The question: at which biaxial strain in the (110) plane does the mean nearest-neighbour distance of Ca2SiO4 (I4/mmm) reach 1.9484 Å, within 0.0020 Å? We answer it with PBEsol calculations in Quantum ESPRESSO. Runs are possible only at -1, 0, +1 and +2 %.

First run: -1 %. Result: 1.9208 Å. The value so far is too low. Since stretching a crystal usually moves its atoms apart, the next setting is +1 %. It gives 1.9491 Å. This is within the tolerance. The search ends after two runs.